Searching sheets that contain gallium for a crystal with the wanted interlayer binding energy

Among 8 sheets that contain gallium, I look for one with an interlayer binding energy of 0.311 J/m², within 0.005 J/m², calculating one candidate at a time with MACE-MPA-0+D3(BJ) in MACE 0.3.16.

The layer spacing of each candidate is known from earlier calculations and appears in the table below.

| candidate | form | layer spacing (Å) |
|---|---|---|
| GaInSe2 | turned 180°, Se over a hollow | 8.1379 |
| GaInTeSe | turned 180°, Te over a hollow | 8.2605 |
| GaTe | turned 180°, Te over a hollow | 7.9161 |
| Ga2SeS | parallel, S over Se | 8.3925 |
| GaInS2 | turned 180°, S over a hollow | 7.8820 |
| GaInSeS | turned 180°, Se over S | 8.6368 |
| Ga2TeSe | parallel, Te over Se | 8.9002 |
| GaSe | parallel, Se over Se | 9.0026 |

The choice follows a trend from earlier results for sheets that contain gallium: a larger layer spacing mostly comes with a lower interlayer binding energy.

Ga2SeS goes first, at 0.188 J/m². Too low, so I move to a smaller layer spacing. GaInS2 has 7.8820 Å and comes out at 0.339 J/m². A linear estimate places the target at a layer spacing near 7.9767 Å. Among the remaining crystals, GaTe with 7.9161 Å is closest. It gives 0.311 J/m². It falls within the tolerance, so this crystal is the one, found after three runs.